Search over strain along [001] under uniaxial stress for a target minimum direct gap in MgGeO3 (C2/c)

For MgGeO3 (C2/c), the strain along [001] under uniaxial stress was sought at which the minimum direct gap equals 2.624 eV to within 0.008 eV, using SIESTA 5.4.2 with LDA. Of all conceivable settings, runs are possible only at 0, +1.2, +2.4 and +3.6 %.

At 0 %, the first calculation yielded 2.674 eV. The first run was made at the extreme end of the available settings, and its result was too high. Only settings on one side therefore remain, and +1.2 % was taken next. It gave 2.628 eV. At +1.2 %, the result of 2.628 eV satisfies the target of 2.624 eV. In total, two runs were needed.